The aim of this numerical experiment is to find the share of Al replaced by In at which the band gap of AlSiCN (P3m1) reaches 2.71 eV, within 0.10 eV, using r2SCAN calculations in VASP. Within the present set of calculations, the setting can take only the values 0, 33.3, 66.7 and 100 %, and values in between are not accessible.

The search opens with a run at 0 %, which gives 3.88 eV.

The extreme setting used in the first run produced a value that was too high, which leaves only one side of the range open. The run with 66.7 % follows and gives 2.66 eV.

That is close enough to the target, so the search stops at this point, having taken two runs.

An interpolation between the calculated points indicates that the value would equal 2.71 eV at roughly 64.0 %.